## Finding the share of Cd replaced by Mg that gives CdSe (zinc blende) a target density

For CdSe (zinc blende), which share of Cd replaced by Mg brings the density to 4.437 g/cm³, within 0.100 g/cm³? Each trial is an r2SCAN+D3(BJ)-ATM calculation in the unnamed plane-wave code. The available settings are 0, 25, 50, 75 and 100 %. There are no runs at any other setting.

At 75 %, the result is 3.918 g/cm³. 50 % next, since the result is too low and a single run shows no direction. It gives 4.502 g/cm³.

Inside the tolerance. The search finishes after two runs. For exactly 4.437 g/cm³, interpolation between runs gives about 52.8 %.